**Strain along [1-100] under uniaxial stress as a control parameter for the transverse strain of SiGe (wurtzite)**

The aim was to identify the strain along [1-100] under uniaxial stress at which SiGe (wurtzite) has a transverse strain of 0.33 %, within 0.03 %. To this end, r2SCAN calculations were carried out with the unnamed plane-wave code. Only the settings -2, -1, +1 and +2 % could be sampled in the calculations.

A value of 0.17 % resulted from the initial run at −1 %. The value obtained so far was too low. Since a crystal that is stretched in one direction usually shrinks across it, the search moved to −2 %, which gave 0.35 %. This is within the tolerance, and the search was therefore ended.